# Search among films that contain silicon for a target work function

The aim is to find, among 11 films that contain silicon, a crystal whose work function is 4.822 eV within 0.060 eV. Each candidate is calculated in turn with PBEsol in GPAW.

For each candidate, the mean nearest-neighbour distance has been calculated before. These values are summarised in the table that follows.

| candidate | crystal structure | film | mean nearest-neighbour distance (Å) |
|---|---|---|---|
| Sr2Ca3Al5Si5(11-20) | – | 10 Å, Sr at the surface | 2.6759 |
| W2MoSi6(100) | C2/m | 11.7 Å | 2.5515 |
| W3Si4Ge2(001) | – | 12 Å, Ge at the surface | 2.6036 |
| CsSi(001) | Cmcm | 9.7 Å | 2.9425 |
| YAlSi(100) | Cmcm | 4.0 Å | 2.6467 |
| LuOs2Si2(100) | I4/mmm | 8.2 Å | 2.4960 |
| Si5C(100) | Imm2 | 7.1 Å | 2.0048 |
| TaSiAs(0001) | – | 9 Å, As at the surface | 2.5949 |
| BaSi2(10-11) | CdI2 type | 11.6 Å | 2.6913 |
| Pd2W5Si5Ge3(100) | – | 8 Å, Pd at the surface | 2.5807 |
| Si5Ge3C2(100) | Imm2 | 5.2 Å | 2.1049 |

Earlier results are available for films that contain silicon. They show that the work function mostly falls as the mean nearest-neighbour distance rises, so a larger mean nearest-neighbour distance points to a smaller work function. This guides the selection.

For Sr2Ca3Al5Si5(11-20), the first candidate, the work function is 3.726 eV.

The result is below the target. A smaller mean nearest-neighbour distance is chosen next: LuOs2Si2(100), with 2.4960 Å, which gives 4.677 eV.

Since the value is too low, Si5Ge3C2(100) is taken next for its smaller mean nearest-neighbour distance of 2.1049 Å. The result is 4.793 eV.

This value is within the tolerance. The search ends with this crystal, after three runs.